We sought the pressure at which the minimum optical phonon frequency of Ni3Pt (Cu3Au type) reaches 158.72 cm⁻¹, within 0.60 cm⁻¹, using PBE calculations in VASP. Runs can be carried out only at 0, 2, 4, 6 and 8 GPa, with no intermediate settings.

The search starts at 0 GPa with a result of 150.01 cm⁻¹. With the first run placed at one end of the range of settings and its result too low, all remaining candidates lie on a single side. Among them, 2 GPa comes next, and it gives 152.89 cm⁻¹.

A straight line through the last two runs reaches the target at about 6.0 GPa. The nearest available setting is 6 GPa, which gives 158.40 cm⁻¹. With this result inside the tolerance, the search stops, having taken three runs in total.